For SiGeSnPb (Pmm2), we seek the biaxial strain in the (001) plane that brings the density to 5.99 g/cm³, allowing a deviation of 0.02 g/cm³. The values come from VASP 6.6.1 calculations with PBEsol. Calculations are available at -3, -1.5, 0, +1.5 and +3 % and at no other settings.

A first calculation is made at 0 % and returns 6.09 g/cm³. The value so far is too high. Since stretching a crystal usually lowers its density, the next setting is +1.5 %, which gives 5.99 g/cm³. With this result inside the tolerance, the search stops here, having taken two runs.